**Screening point defects in crystals that contain lanthanum for a target change in volume per atom**

The question addressed here is which of 9 point defects in crystals that contain lanthanum has a change in volume per atom of -3.0 %, within 0.2 %. The change in volume per atom is calculated with PBEsol in CP2K, one candidate at a time.

The table below gives, for each candidate, the distance to the site's neighbours from earlier calculations.

```
candidate	crystal structure	defect	mean distance to neighbours (Å)
LaRh3B	Pm-3m	12.5% Al	2.310
LaPd2Sb2	P4/nmm	12.5% Pb	2.763
LaSn3	Cu3Au type	Sb-doped, cell of 32 atoms	3.415
KLaTa2O6	Fm-3m	8.33% F	2.134
La3Al11	Immm	16.7% Hf	3.351
La2BiO2	I4/mmm	10% C	2.360
LaY3Se4	Pm-3m	Lu-doped, cell of 32 atoms	2.773
LaTiSi2	Pmc2_1	25% Nb	2.674
La2TaNbO8	C2	Y-doped, cell of 24 atoms	2.396
```

Earlier results for point defects in crystals that contain lanthanum show that those with a larger distance to the site's neighbours mostly have a smaller change in volume per atom. This guides the choice of candidates. The search begins with Lu-doped LaY3Se4, which gives -1.8 %. With the value too high, La3Al11 with 16.7% Hf is chosen next for its larger distance to the site's neighbours of 3.351 Å. Its result is -2.9 %. This identifies the crystal sought, after two runs.